Question: which of 12 crystals of space group Pm-3m reaches a Debye temperature of 253.17 K, within 10.00 K? I compute candidates one by one using MACE-MPA-0 in MACE. Below, I list the known mean atomic mass of every candidate.

```
candidate  mean atomic mass (u)
MgZn3O4                      36
Ta3NbC4                      85
GaFe3N                       50
Ba4Se3S                     102
Ca3SnO                       51
ZnCo3C                       51
Ba4Se3O                     100
Sn4Se3S                      93
Fe3NiN                       48
TiNb3N4                      48
La3ScN                       95
Hf3MoC4                      85
```

Earlier results for crystals of space group Pm-3m show that those with a higher mean atomic mass mostly have a lower Debye temperature. I use this to guide the choice.

1. I start with Ta3NbC4, which gives 600.06 K.
2. Too high. I pick Ba4Se3S, with a higher mean atomic mass of 102 u, and get 225.99 K.
3. From a straight line through the two latest results, the target lies near a mean atomic mass of 101 u. Ba4Se3O, with 100 u, is closest and gives 230.24 K.
4. The result is below the target. Next is La3ScN, whose mean atomic mass is lower at 95 u. It gives 250.17 K.

The result is close enough to 253.17 K. I take this crystal as the answer.